Which of 9 films that contain nickel has a surface energy of 1.663 J/m², within 0.050 J/m²? The surface energy is calculated with PW91 in SIESTA, one candidate at a time.

The table lists the mean nearest-neighbour distance of every candidate, as known from earlier calculations.

```
candidate       crystal structure    film  mean nearest-neighbour distance (Å)
Co2NiIr(110)                 Pmmm   4.2 Å                                2.458
Ni2CuIr(110)                 Pmmm   4.2 Å                                2.518
NiW(110)                   P4/mmm  11.3 Å                                2.580
NiCu2(001)                 I4/mmm  21.1 Å                                2.502
Li2NiAuO4(100)              I-4m2   6.5 Å                                1.996
NiSi(001)                   P2_13   4.5 Å                                2.308
Ni3Mo(100)                   Pmmn   8.5 Å                                2.484
Al3Ni2(0001)                P-3m1   9.8 Å                                2.439
ZrNi(001)                    Cmcm   8.1 Å                                2.570
```

In earlier results for films that contain nickel, mean nearest-neighbour distances and surface energies mostly rise together, a larger mean nearest-neighbour distance going with a higher surface energy. This guides the choice. For NiW(110), tried first, the surface energy comes out at 2.915 J/m². To come down, the search turns to a smaller mean nearest-neighbour distance: NiSi(001) (mean nearest-neighbour distance 2.308 Å) yields 1.078 J/m². Linear estimate from the last two results: mean nearest-neighbour distance about 2.395 Å. Closest remaining: Al3Ni2(0001) at 2.439 Å, result 1.757 J/m². The search closes without a find. Between 2.308 Å and 2.439 Å, where the results and the guiding rule put the mean nearest-neighbour distance of the wanted crystal, there is no untried candidate. Of all results, the one for Al3Ni2(0001) came closest, at 1.757 J/m².